At which pressure does the lattice parameter a of ZnCd5O6 (P-3m1) reach 3.1639 Å, to within 0.0060 Å? We answer this with MACE-MPA-0+D3(BJ) calculations in MACE. Runs are possible only at the following settings: 0, 5, 10 and 20 GPa.

The search begins with a run at 0 GPa, which gives 3.2857 Å.

The current result is too high. We know that pressure usually shortens the lattice parameters, so we move to 5 GPa, and the value there is 3.2486 Å.

A straight line through the two latest results hits the target at about 16.4 GPa. The closest setting is 20 GPa, with a result of 3.1672 Å.

That is within the tolerance, which ends the search after three runs.

The runs described above are listed here in the sequence in which they were done.

```
pressure (GPa)   a (Å)
0               3.2857
5               3.2486
20              3.1672
```